### Matching a chosen Debye temperature within crystals of space group Pmc2_1

This search goes through 11 crystals of space group Pmc2_1 one at a time, calculating the Debye temperature with PBEsol in VASP, until one reaches 546.93 K within 10.00 K. The volume per atom of each candidate is known from earlier calculations:

| candidate | volume per atom (Å³) |
|---|---|
| NiPtSiGe | 14.0 |
| TiWO5 | 16.0 |
| PdPtSi2 | 14.7 |
| AlBAsN | 12.4 |
| InAlN2 | 12.8 |
| MgZnO2 | 11.9 |
| B2PN | 8.6 |
| AlGaPN | 15.0 |
| TiSiO4 | 18.7 |
| GaInAsN | 18.5 |
| PtIrSi2 | 14.5 |

As a guide: in earlier results for crystals of space group Pmc2_1, a larger volume per atom usually came with a lower Debye temperature. We begin with NiPtSiGe. Its Debye temperature is calculated as 379.15 K. As the result is below the target, the next candidate should have a smaller volume per atom. AlBAsN, at 12.4 Å³, comes out at 573.55 K. On a straight line through the last two results, the target would lie at a volume per atom of roughly 12.6 Å³. Among the remaining candidates InAlN2 comes closest, with 12.8 Å³. It gives 540.01 K. That matches the target of 546.93 K. Search closed after three runs.